This section seeks the pressure at which TaNbP2 (Cm) attains a lattice parameter b of 3.310 Å, to within 0.003 Å, using PBE as implemented in VASP. Calculations are available only at 0, 3, 6 and 12 GPa, so the answer can be given only in terms of these settings.

Starting at 0 GPa, the first run returns 3.336 Å. The present value is too high. Given that pressure usually shortens the lattice parameters, the appropriate step is towards 3 GPa, and the run at that setting returned 3.322 Å. The last two runs, joined by a straight line, suggest that the target lies at about 5.6 GPa. The next run therefore uses 6 GPa, the nearest setting available, and gives 3.309 Å. This lies within the tolerance of the target, and the search therefore ends here.

For reference, the table that follows lists every run discussed so far, arranged in the sequence in which it was performed.

\begin{tabular}{lr}
\hline
pressure (GPa) & b (Å) \\
\hline
0 & 3.336 \\
3 & 3.322 \\
6 & 3.309 \\
\hline
\end{tabular}